The search determines the strain along [1-100] under uniaxial stress at which the uniaxial stress of CrNiO3 (R3c) reaches -2.423 GPa to within 0.300 GPa, using PBEsol calculations in VASP 6.6.1. Results are available solely for -1.5, -0.75, +0.75 and +1.5 %.

The search starts at +0.75 %, with 1.692 GPa.

It is known that more stretching needs more tensile stress. As the value obtained so far is too high, -0.75 % is chosen next and yields -1.709 GPa.

Continuing in the same direction to -1.5 % gives -3.438 GPa.

The target of -2.423 GPa falls between the results of the neighbouring settings -1.5 % and -0.75 %, and the search ends without a setting that meets it. Linear interpolation suggests about -1.06 %. Of the two, -0.75 % is closer, with -1.709 GPa.